This section determines the biaxial strain in the (001) plane at which Y2ScInN4 (P2/m) attains a minimum direct gap of 0.679 eV, with a tolerance of 0.006 eV. All runs use PBEsol in VASP 6.6.1. The available runs are limited to -2.4, -1.6, -0.8 and 0 %.

The search starts at 0 %, where the value is 0.708 eV.

The opening run sat at one end of the range of settings. Its value is too high. This leaves only the settings on one side. The search continues with -0.8 %, which yields 0.680 eV.

This meets the target of 0.679 eV within the tolerance. The search stops after two runs.